Which of 13 crystals of space group Pm has a band gap of 2.05 eV, within 0.10 eV? The band gap is calculated with G0W0@PBE in VASP, one candidate at a time. The atomic positions and cells come from an earlier relaxation with PBE.

Before any calculation, the mean atomic mass of every candidate is at hand:

```
candidate      mean atomic mass (u)
Mg2ZnCdO4                      36.3
Al3GaAs2P2                     45.3
ScAlGaInN4                     39.1
Al3GaP2N2                      30.1
Na2H2SO                        16.0
BaSrTi2O6                      41.7
K2PH4N                         15.9
YAl2InN4                       39.2
HfMoO5                         50.6
Li2H2SO                        10.7
ScBiSb2Te3Se3                 111.7
MgZn2CdO4                      41.4
TiSi2SnO8                      29.2
```

The choice of candidates draws on a trend seen in crystals of space group Pm. There, a higher mean atomic mass mostly goes with a smaller band gap.

The first candidate is Mg2ZnCdO4. Its band gap comes out at 2.41 eV.

The result is too high. The next pick is BaSrTi2O6, with a higher mean atomic mass of 41.7 u. It returns 3.79 eV.

The guide misleads here. The result for BaSrTi2O6 moved away from the target, showing that the mean atomic mass is not everything. We keep going. Since the result was too high, we chose HfMoO5, with a higher mean atomic mass of 50.6 u. It gave 1.83 eV.

By a linear estimate, the target sits at a mean atomic mass of about 49.6 u. The best match left is Al3GaAs2P2, whose mean atomic mass is 45.3 u. The calculation gives 2.08 eV.

That result is close enough to the target of 2.05 eV. The search ends with this crystal.